To find the strain along [010] under uniaxial stress at which Cs2MnSnTe4 (Fddd) had a volume per atom of 45.0 Å³, within 0.1 Å³, a series of PBE calculations was run in VASP. Only the settings 0, +1.2, +2.4 and +3.6 % were available for the runs.

The first run, at 0 %, gave 44.2 Å³. The value so far was too low. Since stretching a crystal usually gives it more volume, the next run used +1.2 %, which gave 44.4 Å³.

That step moved towards the target without reaching it, and a run further on, at +2.4 %, gave 44.7 Å³. A straight line through the last two runs reached the target at about +3.6 %. The nearest available setting was +3.6 %, which gave 45.0 Å³. This was within the tolerance, and the search ended there.